Target mean nearest-neighbour distance of Si3Sn (R3m): search over biaxial strain in the (0001) plane

Sought: the biaxial strain in the (0001) plane that gives Si3Sn (R3m) a mean nearest-neighbour distance of 2.4272 Å, within 0.0010 Å. All runs were made with PET-OMAD-S in UPET. No settings other than -1.5, -0.75, 0, +0.75 and +1.5 % were considered in the calculations.

The search is started at -0.75 %, where 2.4221 Å is obtained. The next run used 0 %, which gave 2.4269 Å. This setting was chosen on the side indicated by physics, since stretching a crystal usually moves its atoms apart and the preceding value was too low. The target 2.4272 Å is thereby reached within the tolerance, and no further runs were made.